Which of 8 crystals that contain iron has a band gap of 2.821 eV, within 0.100 eV, is examined here with HSE06 in the unnamed plane-wave code, the band gap being calculated for one candidate at a time. Prior to these calculations, the structures were relaxed with PBE. For all candidates the mean atomic mass is available beforehand, as given below.

| candidate | structure | mean atomic mass (u) |
|---|---|---|
| MnAl2FeF10 | C2/m | 25.3 |
| TaFeO4 | I-4m2 | 50.1 |
| FeSe | NiAs type | 67.4 |
| V2MnFeO7 | C2 | 29.5 |
| Fe3RuN | C2 | 56.5 |
| FePdB2 | Pmn2_1 | 46.0 |
| BiFeO3 | R3c | 62.6 |
| MnGa2FeF10 | C2/m | 31.4 |

The choice of candidates was guided by earlier results for crystals that contain iron, according to which those with a higher mean atomic mass mostly show a smaller band gap.

Calculation of FePdB2 as the first candidate yields 0.382 eV.

To raise the result, a crystal with a lower mean atomic mass is selected: MnAl2FeF10 (25.3 u). Its calculation yields 4.589 eV.

The last two results, joined by a straight line, indicate a mean atomic mass of approximately 34.0 u. The candidate closest to this, MnGa2FeF10 (31.4 u), gives 3.364 eV.

No further crystal was identified. From the results obtained so far and the rule used to guide the search, the desired crystal is expected to have a mean atomic mass between 31.4 u and 46.0 u, yet none of the remaining candidates falls in this interval. The closest value was found for MnGa2FeF10, at 3.364 eV.